In this section, the biaxial strain in the (0001) plane was sought at which the density of states near the Fermi level of Y2C (R-3m) reached 0.971 states/eV per atom to within 0.010 states/eV per atom. The runs were made with LDA in SIESTA 5.4.2. Calculations could be performed at 0, +1.5, +3 and +4.5 %, and at these settings alone.

Starting at 0 %, the calculation gave 0.917 states/eV per atom. A value that was too low came from the first run, which had used the outermost setting. This left settings on a single side, and the run with +1.5 % that came next gave 0.976 states/eV per atom. The result was therefore close enough to the target of 0.971 states/eV per atom, and no further runs were made.